We search among 12 crystals that contain sulfur for one with a mean nearest-neighbour distance of 2.895 Å within 0.020 Å, computing one candidate after the other with r2SCAN in VASP.

The candidates and their known mean atomic masses:

\begin{tabular}{lrr}
\hline
candidate & structure & mean atomic mass (u) \\
\hline
ZrPtSn2S8 & C2/m & 65 \\
MgIn4CdS8 & F-43m & 61 \\
ZnPbS2 & P-4m2 & 84 \\
AlAgSeS & Cc & 61 \\
GeSn4PbS6 & C2/m & 79 \\
Hg7Te5SeS & Cm & 154 \\
InS & I4/mcm & 73 \\
CdSn2PbS4 & P4/mmm & 86 \\
SnPbTeS & R3m & 121 \\
GeSnSeS3 & Ima2 & 61 \\
Nb6C5S & P-31m & 54 \\
Mg5Te4S & R3m & 66 \\
\hline
\end{tabular}

Among crystals that contain sulfur, a higher mean atomic mass mostly goes with a larger mean nearest-neighbour distance, according to earlier results. This guides our choice of candidates.

The search begins with MgIn4CdS8 and obtains 2.541 Å. That is too low, so we take a crystal with a higher mean atomic mass: CdSn2PbS4, with 86 u. It gives 2.885 Å. The result satisfies the target 2.895 Å, so the search ends here. It takes two runs.